The aim was to find the biaxial strain in the (001) plane at which Co3Pd2 (R-3m) attained a volume per atom of 13.10 Å³ within 0.03 Å³. Calculations were performed with PET-OMat-S in UPET. Only the settings -0.8, 0, +0.8 and +1.6 % were available for the calculations.

We started at +0.8 % and obtained 13.02 Å³.

Because stretching a crystal usually gives it more volume and the last result was too low, the search proceeded to +1.6 %. This run gave 13.16 Å³.

No setting satisfied the tolerance. The target of 13.10 Å³ fell between the results for +0.8 % and +1.6 %, which are neighbours among the available settings. +1.6 % gave the nearest value, 13.16 Å³. A straight-line interpolation between the two results reached the target at about +1.26 %.